### BeO (P4_2/mnm): reaching a set band gap by adjusting strain along [110] under uniaxial stress

I am looking for the strain along [110] under uniaxial stress at which the band gap of BeO (P4_2/mnm) comes to 7.10 eV (within 0.01 eV), using PBEsol in FLEUR MaX-R8.1. The starting point was a set of structures relaxed earlier with HSE06. For this question I am limited to the settings -2, -1, 0, +1 and +2 %, and I cannot place runs between them.

My first calculation was at 0 %. The result is 7.17 eV. The value is too high so far. With only one point the direction is unknown, so next I calculated at -2 % and got 7.20 eV.

The last step went the wrong way, so I went to +1 % on the other side. It gives 7.09 eV. Since this is within the tolerance, no further runs were needed. From interpolation between the runs, I put the exact point for 7.10 eV at about +0.88 %.